We ask at which strain along [001] under uniaxial stress the mean nearest-neighbour distance of AlCoNiPt (Pmmm) reaches 2.615 Å, within 0.001 Å, and answer with EAM calculations in LAMMPS. We treat the settings as a discrete list: -2, -1, 0, +1 and +2 %. A run at any value outside this list is not possible.

At 0 %, our first run yields 2.620 Å. So far the result is too high. We know that stretching a crystal usually moves its atoms apart. This points us to -2 %, and the run there gives 2.608 Å. We fit a straight line to the last two runs and read off about -0.8 %. The run at -1 %, nearest to that, gives 2.614 Å. This result meets the target within the tolerance, and the search ends.